Our task concerns LaFeNi4 (P-6m2). We look for the biaxial strain in the (0001) plane at which its density is 7.879 g/cm³, within 0.010 g/cm³. The calculations use MACE-MPA-0 and run in MACE 0.3.16. Keep in mind that only a few settings are available. They are 0, +0.75, +1.5 and +2.25 %.

First we try 0 %. We obtain 8.091 g/cm³. The current value is too high. Here the physics helps, since stretching a crystal usually lowers its density. The next setting is therefore +0.75 %. It gives 8.017 g/cm³. A straight line through the two latest points crosses the target at roughly +2.15 %. So we go to +2.25 %, the nearest setting. This gives 7.874 g/cm³. The result is close enough to the target of 7.879 g/cm³. We can stop the search now.